Reaching a target mean nearest-neighbour distance in In3SbAsP (Imm2) by adjusting the biaxial strain in the (100) plane

We seek the biaxial strain in the (100) plane at which In3SbAsP (Imm2) has a mean nearest-neighbour distance of 2.652 Å, to within 0.001 Å. The answer comes from PET-MAD-S 1.6 calculations run in UPET 0.3.1. Runs can be carried out at -0.75, 0, +0.75 and +1.5 %, and at no other setting.

Starting at 0 %, the calculation returns 2.646 Å. So far the value is too low. The relevant fact is that stretching a crystal usually moves its atoms apart. Accordingly, +0.75 % is tried next. Its result is 2.652 Å. This meets the target of 2.652 Å within the tolerance. Two runs were needed in total.